A screen of crystals of space group Immm for a chosen density

Which of 11 crystals of space group Immm has a density of 6.187 g/cm³, within 0.200 g/cm³? We calculate the density one candidate at a time with PBEsol in VASP 6.6.1. For every candidate, the mean atomic mass is already known and listed here.

```json
[
  {"candidate": "Cd3TeSe2", "mean atomic mass (u)": 103.8},
  {"candidate": "Ca2AgPd2", "mean atomic mass (u)": 80.2},
  {"candidate": "Zr4TiN5", "mean atomic mass (u)": 48.3},
  {"candidate": "V3B4", "mean atomic mass (u)": 28.0},
  {"candidate": "Mg2NiO3", "mean atomic mass (u)": 25.9},
  {"candidate": "Ti2NbWO8", "mean atomic mass (u)": 41.7},
  {"candidate": "PtRu2", "mean atomic mass (u)": 132.4},
  {"candidate": "ScZr2N3", "mean atomic mass (u)": 44.9},
  {"candidate": "NiCu2Ru2", "mean atomic mass (u)": 77.6},
  {"candidate": "Sr3Al2Si2", "mean atomic mass (u)": 53.3},
  {"candidate": "Zr3Ti2N5", "mean atomic mass (u)": 43.9}
]
```

For crystals of space group Immm, earlier results suggest a simple guide: a higher mean atomic mass usually comes with a higher density.

1. Our first calculation is for Cd3TeSe2, and it gives a density of 7.184 g/cm³.
2. We need to come down, so we try a lower mean atomic mass: Ca2AgPd2 at 80.2 u, which gives 6.266 g/cm³.

That matches the target of 6.187 g/cm³, so this is the crystal we were looking for, found after two runs.